### Choice of biaxial strain in the (110) plane for a target in-plane stress of PbSe (rock salt)

The in-plane stress of PbSe (rock salt) should reach −3.473 GPa, within 0.300 GPa. The biaxial strain in the (110) plane needed for this is found by HSE06 calculations in the unnamed code. Runs can be made at -2.4, -1.2, +1.2 and +2.4 % and at no other settings.

Starting at +2.4 %, the result is 2.110 GPa. The current value is too high, and more stretching needs more tensile stress. The search therefore moves to −1.2 %, which yields −1.221 GPa. A straight line through the last two runs reaches the target at about −3.6 %. The nearest available setting, −2.4 %, gives −3.273 GPa. This lies within the tolerance, and the search is complete.